**Strain along [001] under uniaxial stress as a control on the mean nearest-neighbour distance of AlB7N8 (Cmm2)**

The task: find the strain along [001] under uniaxial stress at which AlB7N8 (Cmm2) has a mean nearest-neighbour distance of 1.4586 Å, within 0.0020 Å. We calculate with PET-OMat-S+D3(BJ) in UPET. Runs are available at -3, -2, -1 and 0 % and at no other setting, so the answer must be one of these.

We begin at −3 %, which gives 1.4458 Å. The value so far is too low. Since stretching a crystal usually moves its atoms apart, we move to −1 %, which gives 1.4621 Å. Since −3 % and −1 % bracket the target, we try −2 %, which lies between them, and get 1.4537 Å. The search ends without a match. Between the neighbouring settings −2 % and −1 % the result crosses 1.4586 Å, yet both miss the tolerance. −1 % gives the nearest value, 1.4621 Å, and the crossing lies at about −1.4 % by linear interpolation.